## Identification of a crystal with a given band gap among crystals that contain chlorine

The search concerned 8 crystals that contain chlorine. A band gap of 3.2 eV, with a tolerance of 0.1 eV, was to be found, and the candidates were calculated one at a time at the r2SCAN+D3(BJ) level with the unnamed plane-wave code. The calculations were based on structures relaxed in advance with r2SCAN.

The mean atomic mass was available for every candidate in advance and is tabulated below.

| candidate | structure | mean atomic mass (u) |
|---|---|---|
| SrBiClO2 | Cmcm | 73 |
| Ba4ClF7 | Pm | 60 |
| Cs2Sn2Br5Cl | Pmc2_1 | 94 |
| Cs4Sn4Br5Cl7 | Pm | 83 |
| Mg4ClF7 | Pm | 22 |
| Cs4Sn4BrCl11 | Pm | 74 |
| CsSnCl3 | Pnma | 72 |
| Ca4ClF7 | Pm | 27 |

Since, for crystals that contain chlorine, a higher mean atomic mass has mostly been accompanied by a smaller band gap in earlier results, candidates are chosen with this in view. The calculations began with Cs4Sn4BrCl11, whose band gap came out as 3.4 eV. The value exceeds the target. Accordingly, Cs4Sn4Br5Cl7, whose mean atomic mass is higher at 83 u, was calculated next and yielded 3.2 eV. This crystal meets the tolerance and is recorded as the result of the search, which required two runs.